This section searches 9 crystals of three elements for a band gap of 2.1 eV ± 0.1 eV. Calculations use revPBE in Quantum ESPRESSO 7.5, one candidate at a time. Structure relaxation was carried out with r2SCAN prior to the calculations reported here.

Known values of mean atomic mass for all candidates:

| candidate | structure | mean atomic mass (u) |
|---|---|---|
| Sc3Ga5N8 | P3m1 | 37.2 |
| Sn2TeS | P4/mmm | 99.3 |
| YNbO4 | P-4m2 | 41.0 |
| ZrSiO4 | F-43m | 30.6 |
| Na3SbS4 | I-43m | 39.9 |
| Na3SbO4 | I-43m | 31.8 |
| CdPbTe2 | I4/mcm | 143.7 |
| TiMoN | I-4m2 | 52.6 |
| Na3SbSe4 | I-43m | 63.3 |

In earlier results for crystals of three elements, mean atomic mass and band gap mostly move in opposite directions: a higher mean atomic mass means a smaller band gap. This informs which candidate is tried.

1. The search starts with Na3SbO4, which gives 2.5 eV.
2. Too high. Next candidate with a higher mean atomic mass: Na3SbS4 (39.9 u), result 2.1 eV.

This crystal fits the search, which ends after two runs.